### Searching over the pressure for a wanted density in NaH (rock salt)

We look for the pressure that brings the density of NaH (rock salt) to 1.886 g/cm³ (tolerance 0.020 g/cm³), calculating with PBE in Quantum ESPRESSO 7.5. Keep in mind that runs are restricted to 0, 3, 6 and 12 GPa.

The search begins at 0 GPa, with a result of 1.411 g/cm³. The value so far is too low. Since pressure raises the density, the next setting to try is 6 GPa. It gives 1.693 g/cm³. Going by a straight line through the last two results, the target should be near 10.1 GPa. At 12 GPa, the nearest setting, we get 1.895 g/cm³. This meets the target, and we stop.